## Finding the pressure that gives TaNb2VO10 (Pm) a target volume per atom

At which pressure does the volume per atom of TaNb2VO10 (Pm) reach 12.81 Å³, within 0.04 Å³? We answer this with PBEsol calculations in VASP. Our choice is restricted to 0, 4, 8 and 12 GPa, because these are the only settings at which a run can be done.

The first run, at 0 GPa, gives 13.37 Å³. So far the result is too high. We know that pressure lowers the volume per atom, and this tells us which side to move to. The next setting is 8 GPa, and it gives 12.82 Å³. This is close enough to 12.81 Å³, so the search is complete after two runs.